The target is a transverse speed of sound of 3.67 km/s, with a tolerance of 0.04 km/s, among 9 crystals that contain titanium. Each candidate is calculated separately with PET-OMat-S in UPET 0.3.1.

Here is the volume per atom of each candidate, taken from earlier calculations:

```
candidate     structure  volume per atom (Å³)
ZrHf2TiN4            Cm                11.337
TiCr4C5            R-3m                 8.767
Ti3WSi4            Pmm2                14.886
Ti3Co4Ag           R-3m                13.188
TiGeO4            F-43m                23.143
TiTaNb2C2          P3m1                13.943
Sc2TiS4Cl2       I4/mmm                28.870
Y4Ti2MnCuO12        P-1                11.804
TiTaSi2            Pmm2                15.421
```

Earlier results for crystals that contain titanium show that those with a larger volume per atom mostly have a lower transverse speed of sound. That guides the choice of the next candidate.

1. The search begins with TiTaSi2, which gives 2.49 km/s.
2. To bring the value up, the next candidate has a smaller volume per atom: TiCr4C5 (8.767 Å³). The result is 5.28 km/s.
3. The straight line through the two most recent results crosses the target at a volume per atom of about 12.607 Å³. Ti3Co4Ag, at 13.188 Å³, is the closest candidate left and gives 2.56 km/s.
4. A linear estimate from the last two points places the target near a volume per atom of 11.384 Å³. The nearest candidate left is ZrHf2TiN4 (11.337 Å³), which gives 3.68 km/s.

That matches the target within the tolerance, so the search stops with this crystal.